## Picking one of the crystals of space group Cmmm by its phonon-limited resistivity at 300 K

The task is to find which of 12 crystals of space group Cmmm reaches a phonon-limited resistivity at 300 K of 7.4 μΩ cm ±0.7 μΩ cm. Candidates are run one by one with r2SCAN in the unnamed code. Previous calculations provide the Fermi velocity for each candidate, listed below.

```
candidate,mean Fermi velocity (×10⁵ m/s)
TaW,6.518
Nb3Au,4.653
NbW,7.265
PdPt3,3.322
TaNb,5.546
NiCu3,4.810
RuW,4.924
VW,4.974
Pt3Rh,3.413
Nb3Cu,4.359
Nb3Pd,4.781
Cu3Ag,10.381
```

The choice uses a trend from earlier results for crystals of space group Cmmm: where the Fermi velocity is higher, the phonon-limited resistivity at 300 K is mostly lower.

First up: VW, giving 8.9 μΩ cm.

Since the value is too high, the next candidate is TaW, whose Fermi velocity is higher (6.518 ×10⁵ m/s). Result: 7.6 μΩ cm.

This crystal fits, so the search stops.